# What biaxial strain in the (010) plane gives PdPtSiGe (Pm) the wanted density

I want the biaxial strain in the (010) plane at which PdPtSiGe (Pm) has a density of 10.83 g/cm³, to within 0.01 g/cm³. The runs are PET-OMAD-S calculations in UPET 0.3.1. My calculations are restricted to 0, +1, +2 and +3 %, so the answer has to come from those runs.

At 0 % the first run gives 10.88 g/cm³. Stretching a crystal usually lowers its density. With the current value too high, that points me to +2 %, and the run there gives 10.79 g/cm³.

Taking the last two points as a straight line puts the target at roughly +1.1 %, so I go to +1 %, the nearest setting. It gives 10.83 g/cm³. That is within the tolerance, so I stop here after three runs.